We looked for a crystal among 10 crystals that contain titanium whose heat capacity at 300 K is 18.6 J/(K·mol of atoms), with a tolerance of 0.3 J/(K·mol of atoms). Each candidate was calculated in turn with PET-OMAD-S in UPET. Here are the volumes per atom of all the candidates, as found in earlier calculations.

```
candidate     structure  volume per atom (Å³)
TiNb3C4           Pm-3m                  10.8
TiC           rock salt                   9.9
HfTi2C3          I4/mmm                  10.8
TiGaNi2         Heusler                  12.3
TiNiSb     half-Heusler                  16.9
Mg2TiSnO6            R3                  10.8
Hf3TiC4           Pm-3m                  11.7
TiRu2Si          P4/mmm                  13.1
TiBe          CsCl type                  12.3
Zr3TiH8          I4/mmm                   8.5
```

Earlier results for crystals that contain titanium show that those with a larger volume per atom mostly have a higher heat capacity at 300 K. We used this to guide which candidate to try. The first candidate is Hf3TiC4, and its heat capacity at 300 K comes out as 19.2 J/(K·mol of atoms). The result is too high. TiNb3C4, with a volume per atom of 10.8 Å³, is a candidate with a smaller volume per atom, and it gives 18.7 J/(K·mol of atoms). Since this is within the tolerance of the target, we can stop here.